The biaxial strain in the (11-20) plane is sought at which the Fermi velocity of CoRh (WC type) reaches 3.61 ×10⁵ m/s, within 0.01 ×10⁵ m/s. This is answered by calculations with PBEsol in the unnamed code. Runs are possible only at 0, +0.5, +1 and +1.5 %.

The search is started at +1.5 %. The result is 3.65 ×10⁵ m/s. Too high a value was returned by the first run. That run had been made at an extreme setting. For this reason the remaining candidates all lie on one side, and +0.5 % is taken next. The result is 3.61 ×10⁵ m/s. The result is close enough to 3.61 ×10⁵ m/s, and the search is complete.